Setting the mean nearest-neighbour distance of Pt3Sn (Cu3Au type) by pressure

For Pt3Sn (Cu3Au type), the pressure is varied until the mean nearest-neighbour distance lies within 0.001 Å of 2.827 Å. The mean nearest-neighbour distance at each setting is calculated with r2SCAN in GPAW. Runs are available only at 0, 2, 4 and 6 GPa.

Run 1 at 4 GPa: 2.835 Å. The last result is too high. Given that pressure usually brings the atoms closer together, the search continues with 6 GPa. The result there is 2.827 Å. This meets the target: at 6 GPa, the value is 2.827 Å, after two runs.